Target for Ga2SeS (P-6m2): band gap of 0.979 eV, tolerance 0.010 eV. The setting varied is strain along [11-20] under uniaxial stress. Calculations use optB88-vdW in CP2K. Structures were relaxed beforehand with PBE+D3(BJ). Runs are possible only at -2.4, -1.6, -0.8 and 0 %.

The starting run, at 0 %, yields 0.846 eV. Too low on the first run, which already used an extreme setting. The search can only continue on the opposite side. -0.8 % gives 0.916 eV.

A straight line through the last two runs reaches the target near -1.52 %. Nearest available setting -1.6 % gives 0.985 eV. Close enough to the target of 0.979 eV. Search finished.